**Choosing the strain along [100] under uniaxial stress at which HfTeSe (P2/m) attains a required transverse strain**

For HfTeSe (P2/m), which strain along [100] under uniaxial stress gives a transverse strain of -0.19 %, within 0.02 %? We answer this with calculations in SIESTA 5.4.2, using vdW-DF-cx. Calculations can be run only at the following settings: -2.4, -1.2, +1.2 and +2.4 %.

The first run, at +1.2 %, gives -0.10 %.

The current value is too high. It is known that a crystal that is stretched in one direction usually shrinks across it, so the appropriate next step is +2.4 %, for which the value is -0.19 %.

Since this is close enough to -0.19 %, the search ends at this point.